Calculations with GFN1-xTB in tblite 0.8.0 were used to find the share of As replaced by P that brings the density of AlAs (wurtzite) to 2.7 g/cm³ within 0.1 g/cm³. Calculations are available only at 0, 25, 50, 75 and 100 %.

The first run, at 50 %, gives 3.1 g/cm³. The value is too high. To determine the direction of change, a second run at 0 % was made, which gives 3.9 g/cm³.

Drawing a straight line through the last two points places the target at about 75 %. The run at 75 %, the nearest available setting, gives 2.7 g/cm³. The deviation from the target of 2.7 g/cm³ is within the tolerance, and the search ends after three runs.